Which of the crystals that contain phosphorus comes closest to the target Debye temperature

We have been working through 11 crystals that contain phosphorus to find one with a Debye temperature of 388 K, within 10 K, by calculating the Debye temperature of each candidate in turn with PET-OMat-S in UPET.

The mean atomic mass of every candidate is already known and is listed in the table below.

```
candidate  structure  mean atomic mass (u)
CaLi3MnP3        R-3                 26.09
LiFePO4          R-3                 22.54
V2PN            R-3m                 36.72
Al2GaSbP2         Cm                 51.23
Al6PN5          P3m1                 21.91
K2PbP3          R-3m                 63.05
K4PbP2          R-3m                 60.79
TaNbMo2P4       Imm2                 73.71
In4SbAsP2         Pm                 89.74
Ga3BiSbP        P3m1                 95.15
Ga7Sb6P          R3m                 89.26
```

The selection was guided by the trend seen earlier for crystals that contain phosphorus, in which a higher mean atomic mass mostly comes with a lower Debye temperature.

Our starting point was K2PbP3, for which the calculation gave 248 K.

Since the value lay below the target, the next candidate was V2PN, which has a lower mean atomic mass of 36.72 u, and its calculation returned 540 K.

A straight line through the last two results puts the target at a mean atomic mass of about 50.43 u. Of the remaining candidates, Al2GaSbP2 comes nearest with 51.23 u, and it gave 381 K.

This is the crystal that was sought, so the search ended here after three runs.